**Sheets that contain tungsten with a target minimum direct gap: a computational search**

To identify which of 13 sheets that contain tungsten has a minimum direct gap of 1.57 eV within 0.04 eV, we compute the minimum direct gap of individual candidates sequentially with rev-vdW-DF2 in Quantum ESPRESSO 7.5.

The following table gives the mean nearest-neighbour distance of the candidates, taken from previous calculations.

<table>
<tr><th>candidate</th><th>form</th><th>mean nearest-neighbour distance (Å)</th></tr>
<tr><td>WTeSe</td><td>4 layers</td><td>2.62</td></tr>
<tr><td>WMoTeS3</td><td>2 layers</td><td>2.46</td></tr>
<tr><td>WSeS</td><td>2 layers</td><td>2.46</td></tr>
<tr><td>WSe2</td><td>parallel, Se over W</td><td>2.54</td></tr>
<tr><td>WS3</td><td>single layer</td><td>2.23</td></tr>
<tr><td>WTeS</td><td>single layer</td><td>2.54</td></tr>
<tr><td>WS2</td><td>2 layers</td><td>2.42</td></tr>
<tr><td>WTe2</td><td>single layer</td><td>2.73</td></tr>
<tr><td>WO2F2</td><td>3 layers</td><td>1.82</td></tr>
<tr><td>WMoO6</td><td>single layer</td><td>1.79</td></tr>
<tr><td>W2SeS3</td><td>single layer</td><td>2.43</td></tr>
<tr><td>WMoSe4</td><td>single layer</td><td>2.54</td></tr>
<tr><td>WMoS4</td><td>single layer</td><td>2.41</td></tr>
</table>

Among sheets that contain tungsten, previous calculations indicate that a larger mean nearest-neighbour distance generally accompanies a smaller minimum direct gap, and the selection is made accordingly. For the first candidate, WO2F2, the calculation yields 3.76 eV. This result is too high, so a crystal with a larger mean nearest-neighbour distance is chosen next: WTeSe, with a mean nearest-neighbour distance of 2.62 Å. It gives 1.34 eV. The value lies below the target. The next candidate, WSe2, has a smaller mean nearest-neighbour distance of 2.54 Å and gives 1.57 eV. With this result, the desired crystal has been found after three runs in total.